**Crystal selection by formation energy among crystals of four elements**

Target: formation energy of −1.7177 eV/atom, tolerance 0.1000 eV/atom. Candidates: 12 crystals of four elements. Method: r2SCAN. Program: VASP. Calculations are made one candidate at a time.

Values of mean nearest-neighbour distance for all candidates are available from earlier calculations and are given in the table.

| candidate | mean nearest-neighbour distance (Å) |
|---|---|
| Sc2TaNbO8 (C222) | 1.992 |
| ScAlCO (R-3m) | 1.990 |
| IrRu5WMo (Amm2) | 2.681 |
| Sr2TaFeO6 (P4/mmm) | 2.108 |
| Zn2Cd9HgS12 (Cm) | 2.466 |
| Nb3VC2N2 (R3m) | 2.170 |
| ZrHfNbN3 (P3m1) | 2.228 |
| MnGaSe2I (P2/m) | 2.610 |
| Ti3NbSi2Ge2 (Pmmm) | 2.601 |
| Cd4TeSe2S (Cm) | 2.629 |
| MgSnPbSe3 (P3m1) | 2.907 |
| Zn2BeHg3Te6 (Cm) | 2.638 |

The choice is guided by earlier results for crystals of four elements: in these, the formation energy is mostly higher where the mean nearest-neighbour distance is larger.

1. Candidate 1: IrRu5WMo. Calculated formation energy: −0.1465 eV/atom.
2. Above target. Selecting a smaller mean nearest-neighbour distance: ZrHfNbN3, mean nearest-neighbour distance 2.228 Å, result −1.7267 eV/atom.

The result agrees with the target of −1.7177 eV/atom within the tolerance. This crystal is therefore the one sought, found after two runs.